# In-plane stress of La2Zn3Ni4Ge3 (P6/mmm) as a function of biaxial strain in the (0001) plane

The target is an in-plane stress of 3.1 GPa for La2Zn3Ni4Ge3 (P6/mmm), within 0.4 GPa. To find the biaxial strain in the (0001) plane that gives it, runs with PBEsol in VASP were made. Calculations can only be run at -2.4, -1.2, +1.2 and +2.4 %.

Starting at -2.4 %, the calculation yields -5.1 GPa. So far the value is too low. Since more stretching needs more tensile stress, the next setting lies on the side that corrects this, and -1.2 % gives -2.4 GPa. A straight line through the last two runs reaches the target at about +1.2 %. The nearest available setting is +1.2 %, which gives 1.8 GPa. The last two runs, joined by a straight line, point to about +1.9 %. Taking the nearest setting, +2.4 %, gives 3.4 GPa. With this, the search is complete after four runs.